# Protocol: the biaxial strain in the (110) plane needed for a target in-plane stress of Si (diamond)

I want to find the biaxial strain in the (110) plane at which Si (diamond) has an in-plane stress of 1.660 GPa, within 0.300 GPa. For this, I run LDA calculations in ABINIT. I can run the calculations only at the following settings: -1.5, -0.75, +0.75 and +1.5 %.

Run 1 is at −1.5 %. It gives −3.266 GPa. The last run left the value too low. Given that more stretching needs more tensile stress, the next setting should be −0.75 %. With it I get −1.617 GPa. A straight line through the last two runs reaches the target at about +0.74 %. The nearest available setting is +0.75 %, which gives 1.569 GPa. The result lies within the tolerance. I end the search after three runs.